### Finding the strain along [0001] under uniaxial stress that gives Cd4TeSe3 (P3m1) its target transverse strain

This memo tracks a search: for Cd4TeSe3 (P3m1), what strain along [0001] under uniaxial stress brings the transverse strain to −0.468 % within 0.100 %? Each run uses PET-OMat-S+D3(BJ) in UPET. Keep in mind that the calculations can only be done at -3, -1.5, +1.5 and +3 %.

First up is −1.5 %, giving 0.469 %. So far the result is too high. We know that a crystal that is stretched in one direction usually shrinks across it, so that points to +3 % as the next setting. It gives −0.945 %.

A linear estimate from the last two points puts the target near +1.5 %, so we run the closest setting, +1.5 %, and get −0.487 %. That is inside the tolerance, so the search stops here after three runs.